**Screening crystals that contain cobalt for a set density of states near the Fermi level**

Here we ask which of 15 crystals that contain cobalt comes within 0.020 states/eV per atom of a density of states near the Fermi level of 0.770 states/eV per atom. Calculations with PBEsol in VASP are run for one candidate after another.

Earlier calculations provide the mean nearest-neighbour distance of every candidate, as listed here.

\begin{tabular}{lrr}
\hline
candidate & structure & mean nearest-neighbour distance (Å) \\
\hline
Fe5Co3 & C2/m & 2.41 \\
Co2NiRh & Pmm2 & 2.48 \\
ZrTi2CoSi4 & Pm & 2.41 \\
Co5AuSn2 & Amm2 & 2.53 \\
LaMnCoSi2 & I-4m2 & 2.46 \\
CoNiCu2 & R-3m & 2.47 \\
Co2BiP & P-6m2 & 2.37 \\
Co5Pd3 & C2/m & 2.51 \\
CoNiB2 & Amm2 & 1.93 \\
CoNiIrSi6 & P3m1 & 2.32 \\
Al3CoNi3Pt & Pm & 2.44 \\
CoNi2Cu3Sn2 & Pm & 2.57 \\
AlCoNi & P3m1 & 2.46 \\
CoNiSn & P3m1 & 2.49 \\
TiCoCuAg & P4mm & 2.52 \\
\hline
\end{tabular}

We can use what earlier results tell us about crystals that contain cobalt. In these, the ones with a larger mean nearest-neighbour distance mostly also have a higher density of states near the Fermi level, and this steers the search. The first candidate is CoNiCu2, and its density of states near the Fermi level comes out at 0.950 states/eV per atom. The result is above the target. We therefore move to a smaller mean nearest-neighbour distance and try Co2BiP (2.37 Å), which gives 0.463 states/eV per atom. Drawing a straight line through the last two results, we expect the target near a mean nearest-neighbour distance of 2.43 Å. The closest remaining candidate is Al3CoNi3Pt, at 2.44 Å, which gives 0.590 states/eV per atom. We are too low, which points to a crystal with a larger mean nearest-neighbour distance. With 2.46 Å, LaMnCoSi2 fits, and it gives 0.757 states/eV per atom. This crystal matches the target of 0.770 states/eV per atom, so the search ends after four runs.